In this example we had 14 crystals of space group Pm and wanted to find one with a mean nearest-neighbour distance of 1.463 Å, within 0.030 Å. We calculated the mean nearest-neighbour distance with MACE-MPA-0 in MACE 0.3.16, one candidate at a time.

To guide the search, we used the mean atomic mass, which was already known for all candidates. The table below gives it.

```
candidate	mean atomic mass (u)
PtIrRu2Si4	88
ScNbNi2	64
MgZn7O8	38
Ga7SbAs8	76
W2Mo2Si5Ge3	76
Zn3CoO4	40
CoPd6PtSi8	70
PtIr2RuSi4	99
TiCdH2O4	28
Si4GePbN8	36
LuYSc2O6	45
SnPbTeS	121
ScNi6Te2C2	61
NaLiMn2Se4	57
```

Our choice was guided by earlier results for crystals of space group Pm. In those, a higher mean atomic mass had mostly come with a larger mean nearest-neighbour distance.

1. Our first calculation was for Zn3CoO4, which gave 1.996 Å.
2. We were above the target. Following the rule of thumb, we tried TiCdH2O4, whose mean atomic mass of 28 u is lower. The result was 1.450 Å.

That was close enough, and we had found the crystal we were after.